Screening of crystals that contain tin for a chosen density

I wanted to find which of 14 crystals that contain tin has a density of 9.83 g/cm³, within 0.20 g/cm³, calculating the density for one candidate at a time with PBEsol in the unnamed code.

For every candidate, the mean atomic mass was known beforehand. It is listed below.

| candidate | structure | mean atomic mass (u) |
|---|---|---|
| InAuPtSn | P3m1 | 156.4 |
| Ge2SnN4 | P2_1/m | 45.7 |
| BaTi2SnO6 | P4/mmm | 44.8 |
| Fe2SnPbO6 | P4/mmm | 53.4 |
| Si3GeSn2C4 | R3m | 44.2 |
| HgSn3Se4 | R-3m | 109.1 |
| HfSn2 | P6_222 | 138.6 |
| BaSnP2O8 | C2/m | 37.2 |
| Sr3ZrSn2O9 | Pmm2 | 49.0 |
| GeSn3O8 | C2/m | 46.4 |
| Cu2Ag10Sn3Sb | Pm | 105.2 |
| GaAgSn | R3m | 98.8 |
| Si8Sn3C | Cm | 49.4 |
| Sn2SeS | R-3m | 87.1 |

Among crystals that contain tin, earlier results indicate that a higher mean atomic mass usually comes with a higher density. This tells me which candidate to try.

My first calculation was for Fe2SnPbO6. It gave 8.10 g/cm³. The result is below the target. Next came Sn2SeS, with a higher mean atomic mass of 87.1 u, which gave 5.79 g/cm³. Against the rule of thumb, Sn2SeS moved away from the target. Since the mean atomic mass does not decide everything, I carried on. Since the value falls short of the target, I took InAuPtSn, whose mean atomic mass is higher at 156.4 u. The result was 12.38 g/cm³. A straight line through the last two results puts the target at a mean atomic mass of about 129.6 u. Of the remaining candidates, HfSn2 comes nearest (138.6 u), and it gave 10.56 g/cm³. The result is above the target. Next came Cu2Ag10Sn3Sb, with a lower mean atomic mass of 105.2 u, which gave 9.93 g/cm³. This is the crystal the search was meant to find, and no further candidates need checking.